We look for a crystal with a mean nearest-neighbour distance of 2.8512 Å within 0.0300 Å among 11 crystals of space group R-3m. Each candidate gets its own MACE-MPA-0 calculation in MACE. The mean atomic mass is known beforehand for every candidate, as the table shows.

| candidate | mean atomic mass (u) |
|---|---|
| Li2ICl | 44.06 |
| Mn5NiO8 | 32.96 |
| Cu5Ir | 84.99 |
| Ni3Pd | 70.62 |
| Hf3Sn3N8 | 71.69 |
| HfGeO4 | 52.52 |
| Cd2TeS | 96.12 |
| LiGdSe2 | 80.53 |
| Zr2Nb3N5 | 53.12 |
| ZrTaSi2 | 82.09 |
| Ga4C3 | 44.99 |

For crystals of space group R-3m, earlier results link a higher mean atomic mass mostly to a larger mean nearest-neighbour distance. We pick candidates with this in mind.

We start with ZrTaSi2, which gives 2.5948 Å. The result falls short of the target. Next comes Cd2TeS, whose mean atomic mass is higher at 96.12 u, and it yields 2.8667 Å. That matches the target 2.8512 Å within the tolerance, and the search stops at this crystal after two runs.